Among 12 crystals that contain aluminium, one with a band gap of 2.955 eV is sought. The tolerance is 0.100 eV. Calculations run one by one with VASP 6.6.1 and rVV10. Each candidate has a mean nearest-neighbour distance from earlier calculations. These values are collected in the table.

| candidate | structure | mean nearest-neighbour distance (Å) |
|---|---|---|
| AlBSeC | P3m1 | 2.0943 |
| ScAl3N4 | P-43m | 1.9516 |
| Al2IN | P-6m2 | 2.4340 |
| AlN | wurtzite | 1.9074 |
| Ca2Al2Se5 | P-3m1 | 2.5639 |
| AlGa2B2N5 | Imm2 | 1.7075 |
| Al2B2P3N | P-6m2 | 1.9856 |
| MgAl2Se4 | R-3m | 2.4322 |
| AlIn3P4 | Cm | 2.4834 |
| Ti4AlSiC2 | P-6m2 | 2.2897 |
| AlGaS2Br2 | Pmm2 | 2.4717 |
| AlS | P6_3/mmc | 2.3358 |

Among crystals that contain aluminium, a larger mean nearest-neighbour distance mostly goes with a smaller band gap. This rule comes from earlier results. It is used to pick the next candidate.

The first candidate is Ca2Al2Se5. Its band gap comes out as 0.501 eV. The result falls short. Next comes AlBSeC, with a smaller mean nearest-neighbour distance of 2.0943 Å. The calculation gives 0.000 eV. The step to AlBSeC went the wrong way. The rule of thumb does not always hold. The mean nearest-neighbour distance is one factor among others. A result that is too low calls for a smaller mean nearest-neighbour distance. The candidate AlGa2B2N5 has 1.7075 Å. It yields 2.961 eV. This crystal is the one that was looked for.